Which of the 10 crystals that contain tantalum has a formation energy of 0.90 eV/atom, within 0.10 eV/atom? We calculate the formation energy of one candidate after another with r2SCAN in the unnamed code. For reference, the table lists the volume per atom of each candidate, taken from earlier calculations.

```
candidate    structure  volume per atom (Å³)
TaAg5             C2/m                  17.2
Zr2TaNbN4        P-6m2                  11.3
Ta5Nb3N8          Amm2                  10.6
ZrTiTa2W2         Pmma                  18.0
TiTaNb2N4         P4mm                  10.4
Ta3SiGe4         P-43m                  24.1
Ti3TaSi6Ge2         C2                  14.5
LiTa2AgO6           R3                  11.5
Sr2ZrTaO6         I4/m                  13.5
TaPd              R-3m                  16.3
```

To decide which candidate to try, we rely on earlier results for crystals that contain tantalum, in which those with a larger volume per atom mostly also have a higher formation energy.

The first candidate is Zr2TaNbN4, whose formation energy comes out at -1.56 eV/atom. That is too low, so the next candidate should have a larger volume per atom: ZrTiTa2W2, with 18.0 Å³, which gives 0.16 eV/atom. The result is too low, so we pick Ta3SiGe4, which has a larger volume per atom of 24.1 Å³. Its calculation gives 0.85 eV/atom. This is the crystal we were looking for, so the search ends here after three runs.